The task is to find, among 12 films that contain aluminium, one whose electron affinity is 2.7 eV to within 0.1 eV. Each candidate is calculated separately with r2SCAN+D3(BJ) in VASP. All crystal structures had first been relaxed with PBEsol, and the calculations start from these.

Earlier calculations give the band gap of each candidate, as listed in the table below.

```
candidate        crystal structure                     film  band gap (eV)
Al2BAs2P(010)                    –   11 Å, P at the surface          0.934
AlInAsP(11-20)                P3m1                    8.2 Å          1.982
Al2CS(11-20)                  P3m1                    8.6 Å          1.658
Al2GaSb2As(100)               Imm2                    8.5 Å          1.080
Al6As5P(010)                    Cm                   18.0 Å          1.276
Al2InSbAs2(010)               Imm2                    4.2 Å          1.253
Al3As2P(11-20)                P3m1                    7.9 Å          1.496
AlN(10-10)                wurtzite                   13.5 Å          3.183
Al5Sb4As(11-20)                R3m                    8.6 Å          0.985
AlAs(110)                        –  14 Å, As at the surface          1.153
AlGaAsN(11-20)                 R3m                    7.1 Å          0.713
Al3GaO6(0001)                    –   9 Å, Ga at the surface          4.612
```

For films that contain aluminium, earlier results show that band gap and electron affinity mostly move in opposite directions: a larger band gap usually means a smaller electron affinity. The choice follows from this. First, Al2BAs2P(010) is calculated. The result is 4.0 eV. The value exceeds the target, which points to a crystal with a larger band gap. AlN(10-10) has 3.183 eV, and its calculation gives 2.7 eV. Its value matches the target of 2.7 eV within the tolerance, and the search stops after two runs.